For Si3Sn (Fmm2), we want to find the biaxial strain in the (001) plane at which the mean nearest-neighbour distance comes to 2.433 Å, within 0.001 Å. We answer this with calculations using optB88-vdW in VASP 6.6.1. To answer this, we work with a short list of settings: -0.5, 0, +0.5 and +1 %. No other settings can be used for the runs.

We begin at +0.5 %. This first run gives 2.436 Å. Let us use what we know from physics. The current value is too high, and stretching a crystal usually moves its atoms apart. That points us toward −0.5 %, and the calculation gives 2.429 Å.

A straight line through the last two runs reaches the target at about +0.07 %. The nearest setting available is 0 %, and it gives 2.433 Å. We have reached 2.433 Å within the tolerance, and the search ends here.